Calculations with r2SCAN in the unnamed plane-wave code search 13 crystals that contain aluminium for a maximum zone-centre phonon frequency without LO shift of 699.25 cm⁻¹, within 20.00 cm⁻¹, one candidate at a time.

Earlier calculations supply the volume per atom for all candidates, and the table below lists them.

| candidate | structure | volume per atom (Å³) |
|---|---|---|
| Al5GaSb6 | P3m1 | 29.368 |
| Ti3Al2W3 | R32 | 15.757 |
| AlGa2InO6 | R3 | 10.079 |
| Al2Ga3As5 | R3m | 22.809 |
| Cs2AlAgCl6 | Fm-3m | 26.799 |
| LiAlTe2 | I-42d | 30.171 |
| AlGaIn2Sb4 | R3m | 32.125 |
| Al3Ni2 | P-3m1 | 13.515 |
| Al5Cu | P-3m1 | 15.118 |
| NbMnAlCo | F-43m | 12.893 |
| Al5In3N8 | Pm | 12.214 |
| AlGa4InN6 | Cm | 11.828 |
| Al2GaInP4 | P-4m2 | 21.674 |

The choice follows a trend from earlier results for crystals that contain aluminium: those with a larger volume per atom mostly have a lower maximum zone-centre phonon frequency without LO shift. First in line is Ti3Al2W3, with a calculated maximum zone-centre phonon frequency without LO shift of 340.79 cm⁻¹. The result falls short of the target. We turn to a crystal with a smaller volume per atom, AlGa2InO6 with 10.079 Å³, and obtain 696.12 cm⁻¹. This matches the target of 699.25 cm⁻¹, and the search stops after two runs.